WC calculations in SIESTA 5.4.2, one candidate at a time, are used to find which of 10 crystals of four elements reaches an effective electron mass of 0.512 mₑ within 0.020 mₑ.

Earlier calculations give the minimum direct gap of each candidate:

| candidate | structure | minimum direct gap (eV) |
|---|---|---|
| Mg2Zn3CdSe6 | P3m1 | 1.165 |
| InCdS2Cl | P2/m | 0.838 |
| ZnCd4Te4Se | R3m | 0.470 |
| BaSr2Ti3O9 | Cmmm | 2.011 |
| La2SiGeO7 | Cm | 4.249 |
| ZnCdGeO4 | Imma | 0.491 |
| Sr2ZrPbO6 | Fm-3m | 2.341 |
| NaHf2BiO6 | P4/mmm | 2.548 |
| CsKICl | P4/mmm | 4.222 |
| AlCuNF | P3m1 | 1.335 |

Guided by earlier results, in which crystals of four elements with a larger minimum direct gap mostly show a larger effective electron mass, the search proceeds accordingly.

First, InCdS2Cl is calculated: 0.183 mₑ. The result falls short of the target. Next is La2SiGeO7, with a larger minimum direct gap of 4.249 eV, which yields 0.550 mₑ. From a straight line through the last two points, the target lies at a minimum direct gap near 3.896 eV. We calculate CsKICl (4.222 eV) and obtain 0.401 mₑ. The search ends without a match. The results so far and the guiding rule place the wanted minimum direct gap between 4.222 eV and 4.249 eV, but no untried candidate falls in this interval. The closest result is that of La2SiGeO7, at 0.550 mₑ.